## YN (rock salt): setting the band gap by thickness of a film with (001) faces

At which thickness of a film with (001) faces does YN (rock salt) reach a band gap of 1.36 eV, to within 0.02 eV? This is settled by HSE06@PBE calculations run in GPAW. Structures were relaxed beforehand with PBEsol. Runs can be done at 4.9, 7.3, 9.7 and 12.1 Å only.

First run at 7.3 Å: 1.44 eV. That is too high, and one run does not show which way to move, so a second run goes at 12.1 Å. It gives 1.30 eV. Since the results at 7.3 Å and 12.1 Å bracket the target, 9.7 Å is tried next and gives 1.36 eV. This meets the tolerance. Search finished.